**Searching among crystals of four elements for a chosen longitudinal speed of sound**

The search covers 9 crystals of four elements, with the goal of a longitudinal speed of sound of 3.30 km/s within 0.10 km/s. One candidate at a time is calculated with MACE-MPA-0+D3(BJ), run in MACE. Previous calculations supply the mean nearest-neighbour distance of all candidates, as shown in the table below.

| candidate | mean nearest-neighbour distance (Å) |
|---|---|
| CuSiBiS (R3m) | 2.31 |
| Y2AsPO8 (I-4m2) | 1.75 |
| HfSiGe2O8 (Cmmm) | 1.87 |
| NaLaAu4O8 (I-4) | 2.10 |
| Pb4BiSb3O14 (R-3m) | 2.22 |
| Na2Sb2Te3Se (Pm) | 2.99 |
| Ba2BiSbO6 (Fm-3m) | 2.25 |
| La2ScAlO6 (R-3) | 2.03 |
| AlIn2Cu3O6 (C2/m) | 1.91 |

Among crystals of four elements, a larger mean nearest-neighbour distance has mostly gone together with a lower longitudinal speed of sound in earlier results, and the search uses this as a guide.

The first calculation, for NaLaAu4O8, yields a longitudinal speed of sound of 3.72 km/s. The value is above the target. The next candidate therefore has a larger mean nearest-neighbour distance: Pb4BiSb3O14, at 2.22 Å, gives 4.94 km/s. The result for Pb4BiSb3O14 went in the opposite direction to what the rule of thumb suggests, so the mean nearest-neighbour distance is not the whole story. We go on with the search. Since the last result is too high, CuSiBiS is chosen next for its larger mean nearest-neighbour distance of 2.31 Å. The calculation gives 3.87 km/s. The result lies above the target, so the next choice is Na2Sb2Te3Se, with a larger mean nearest-neighbour distance of 2.99 Å. This gives 3.28 km/s. This crystal is therefore the one that was looked for, and the search ends here.